Which of 10 crystals that contain palladium has a density of 9.263 g/cm³, within 0.200 g/cm³? The density is calculated with LDA in VASP 6.6.1, one candidate at a time.

The known mean atomic masses of the candidates are listed below.

| candidate | mean atomic mass (u) |
|---|---|
| CaPd3O4 (Pm-3n) | 52.9 |
| LaPd3P (I-43m) | 97.8 |
| PdTc (P4/mmm) | 101.7 |
| Nb5Pd3 (I4/mmm) | 98.0 |
| PdSn (Pnma) | 112.6 |
| Li2Pd (P6/mmm) | 40.1 |
| PdTe2 (CdI2 type) | 120.5 |
| PdRh (R-3m) | 104.7 |
| Cd3Pd (Cu3Au type) | 110.9 |
| YPd2P2 (I4/mmm) | 72.7 |

Earlier results for crystals that contain palladium link mean atomic mass and density: where the mean atomic mass is higher, the density is mostly higher. This rule guides the search. The first calculation, for Li2Pd, gives 5.178 g/cm³. The result is too low. Next is LaPd3P, whose mean atomic mass is higher at 97.8 u, and it gives 9.204 g/cm³. This crystal meets the target within the tolerance, which ends the search.